Among 10 films that contain aluminium, the one with an electron affinity of 4.551 eV, within 0.050 eV, was sought by calculating one candidate after another with PBEsol in CP2K. The geometries were taken from an earlier relaxation with r2SCAN.

For each candidate, the band gap is already known from previous calculations and is shown below.

| candidate | crystal structure | film | band gap (eV) |
|---|---|---|---|
| AlGaIn3P5(11-20) | R3m | 6.1 Å | 0.645 |
| Al2PN(11-20) | R3m | 5.2 Å | 0.796 |
| AlAs(11-20) | wurtzite | 14.0 Å | 1.399 |
| Al2SbAs(11-20) | P3m1 | 8.4 Å | 1.330 |
| Al2Se3(010) | Cc | 13.4 Å | 1.824 |
| Al2In3As3P2(11-20) | R3m | 6.2 Å | 0.573 |
| AlInCu2O4(10-10) | P-3m1 | 5.3 Å | 0.463 |
| Al2GaAs2P(11-20) | P3m1 | 4.0 Å | 1.920 |
| Al2InSb3(100) | I-4m2 | 4.4 Å | 1.184 |
| LaAlO3(11-20) | R-3c | 5.4 Å | 3.686 |

The choice of candidates was guided by a trend seen earlier for films that contain aluminium: where the band gap is larger, the electron affinity is mostly smaller. The first candidate is AlGaIn3P5(11-20), whose electron affinity comes out as 4.790 eV. Being too high, the result leads to Al2PN(11-20), a candidate with a larger band gap of 0.796 eV. Its calculation gives 4.539 eV. The value is close enough to 4.551 eV to identify this crystal as the one sought, after two runs.